I ask at which thickness of a film with (010) faces the surface energy of Ca2ZrSnS6 (P2_1/c) reaches 0.591 J/m², within 0.003 J/m², and answer it with PBEsol calculations in Quantum ESPRESSO 7.5. For this question I am restricted to runs at 3.5, 7, 10.5 and 14 Å.

At 7 Å the result is 0.596 J/m². The value is above the target. A single run does not tell me the direction, so I try 14 Å next and get 0.579 J/m². With the target enclosed by the runs at 7 Å and 14 Å, I take 10.5 Å from the interval between them and obtain 0.589 J/m². This is within the tolerance, so I stop here.